### A search among crystals of space group Fm-3m that contain hydrogen for a chosen static permittivity

Among 9 crystals of space group Fm-3m that contain hydrogen, we look for a static permittivity of 5.3, within 0.2. Calculations with PBEsol in Quantum ESPRESSO test the candidates one after another. Below is the band gap of each candidate, taken from earlier calculations.

```
candidate  band gap (eV)
Na2LiAlH6           2.48
CsB3H3              4.13
Ba2OsH6             1.88
KB3H3               4.88
Cs2PtH6             3.78
Na2PtH6             3.36
Rb2PtH6             3.92
K2PtH6              3.84
Li2PtH6             2.52
```

We can use a trend here. Earlier results for crystals of space group Fm-3m that contain hydrogen show that the static permittivity is mostly lower where the band gap is larger. This points to the next candidate.

First up: Cs2PtH6, with a static permittivity of 5.8. Too high. We move to a larger band gap and pick K2PtH6 (3.84 eV). The result is 5.6. Above target, so the search turns to a larger band gap. CsB3H3 has 4.13 eV and gives 5.4. Close enough. This is the crystal with a result near 5.3, and no more candidates are needed.